Search for a wanted density of states near the Fermi level among films that contain titanium

The goal is a density of states near the Fermi level of 0.27 states/eV per atom, within 0.02 states/eV per atom, and the candidates are 11 films that contain titanium. Calculations with r2SCAN in VASP are done for one candidate at a time.

The following table gives the mean nearest-neighbour distance of the candidates, based on earlier calculations.

| candidate | crystal structure | film | mean nearest-neighbour distance (Å) |
|---|---|---|---|
| TiGe2(010) | Fddd | 6.4 Å | 2.601 |
| HfTiCrN3(010) | Imm2 | 6.5 Å | 2.099 |
| TiGaNi(10-10) | P-62m | 17.4 Å | 2.467 |
| TiTaC2(110) | P4/mmm | 8.8 Å | 2.130 |
| TiC(001) | rock salt | 8.6 Å | 2.124 |
| TiPtGe2(110) | Pmc2_1 | 8.9 Å | 2.511 |
| Ti2NiIrSi2(100) | Pmn2_1 | 7.4 Å | 2.370 |
| TiMo2S4(010) | C2/m | 4.7 Å | 2.339 |
| Ti3CN2(010) | Cmmm | 12.7 Å | 2.081 |
| Ti2AlCu(110) | Pmmm | 6.9 Å | 2.658 |
| HfTiN2(110) | P4/mmm | 4.4 Å | 2.122 |

The selection is guided by a trend seen in earlier results for films that contain titanium: a larger mean nearest-neighbour distance mostly comes with a higher density of states near the Fermi level.

First, Ti2NiIrSi2(100) is calculated, giving 0.72 states/eV per atom. This is too high, so the next candidate has a smaller mean nearest-neighbour distance: HfTiCrN3(010), whose mean nearest-neighbour distance is 2.099 Å. It gives 0.27 states/eV per atom. The result lies within the tolerance, which makes this the crystal the search set out to find.